This section searches 9 crystals of three elements for a minimum direct gap of 2.5 eV ± 0.2 eV. Calculations use GLLB-SC in GPAW, one candidate at a time. Crystal structures were relaxed with r2SCAN+D3(BJ) before these calculations.

Mean atomic mass is already known for each candidate:

| candidate | structure | mean atomic mass (u) |
|---|---|---|
| AsSI | Pnma | 77.96 |
| BeBrCl | Ima2 | 41.46 |
| ZnGa2S4 | I-4 | 47.58 |
| Be4I5Br3 | P1 | 75.86 |
| C4S3Cl4 | P-1 | 26.00 |
| MgCd2Cl6 | P-31m | 51.31 |
| WSeS | P-6m2 | 98.29 |
| MgAu2F12 | P-4m2 | 43.08 |
| InTeI | P2_1/c | 123.11 |

The choice of the next candidate follows a trend seen in earlier results for crystals of three elements: a higher mean atomic mass mostly comes with a smaller minimum direct gap.

The first candidate is MgAu2F12. Its minimum direct gap is 2.9 eV.

The result exceeds the target. The next choice, ZnGa2S4, has a higher mean atomic mass of 47.58 u and gives 4.1 eV.

ZnGa2S4 does not follow the rule of thumb: its result lies further from the target. Mean atomic mass alone does not determine the outcome. Since the value is above the target, AsSI is chosen for its higher mean atomic mass (77.96 u). Result: 2.5 eV.

This crystal fits the search, which ends after three runs.